The pressure is sought at which the band gap of MgZnO2 (Cm) comes to 4.46 eV, within 0.01 eV. The band gap is calculated with PBE0 in the unnamed plane-wave code. All structures were first relaxed with PBEsol. Runs can be made only at 0, 3, 6 and 12 GPa.

At 0 GPa, the first run gives 4.38 eV.

Since the first run already sat at an end of the range and came out too low, every remaining candidate lies on one side of it. Next: 6 GPa. Result: 4.53 eV.

By a straight line through the last two points, the target lies at about 3.2 GPa. Next run at 3 GPa, the nearest possible setting, gives 4.46 eV.

The result lies within the tolerance around the target 4.46 eV. The search stops after three runs.